Searching among crystals that contain silicon for a crystal with a chosen effective hole mass

The search covers 8 crystals that contain silicon and looks for an effective hole mass of 0.39 mₑ, allowing 0.05 mₑ. Candidates are calculated singly with GLLB-SC, using GPAW 26.7.0. The structures used here were relaxed beforehand with PBEsol, a separate method from the one used for the properties. The following table gives the band gap of the candidates, taken from calculations made earlier.

```
candidate   structure  band gap (eV)
Si3N4          P6_3/m           7.15
SiSnC2            R3m           1.89
SiGeO4         C222_1           7.71
SiC3             Imm2           1.05
Si3GeO8          P2/m           6.37
Si9Ge             I-4           1.01
Ti2Pt2SiGe        R3m           1.48
Si8GeSnC10         Pm           2.05
```

Since, among crystals that contain silicon, the effective hole mass has mostly been larger where the band gap is larger, the workflow takes this into account when choosing the next candidate.

Beginning with Ti2Pt2SiGe, the workflow obtains an effective hole mass of 0.67 mₑ. Since the result lies above the target, a crystal with a smaller band gap is taken next: Si9Ge, at 1.01 eV, which gives 0.23 mₑ. From the last two points, a linear estimate suggests a band gap of roughly 1.18 eV. The candidate nearest to this is SiC3, with 1.05 eV, and its result is 0.38 mₑ. The result matches the target of 0.39 mₑ within the tolerance, so the search stops with this crystal.